Which pressure brings the mean nearest-neighbour distance of GaAlP2 (P3m1) to 2.353 Å, within 0.001 Å? PBEsol calculations in Quantum ESPRESSO give the answer. Runs are possible only at 0, 0.5, 1 and 2 GPa.

First run at 0 GPa: 2.358 Å. Pressure usually brings the atoms closer together. With the current value too high, the next setting is 0.5 GPa, which yields 2.353 Å. The target, 2.353 Å, is reached within tolerance, so the search ends here after two runs.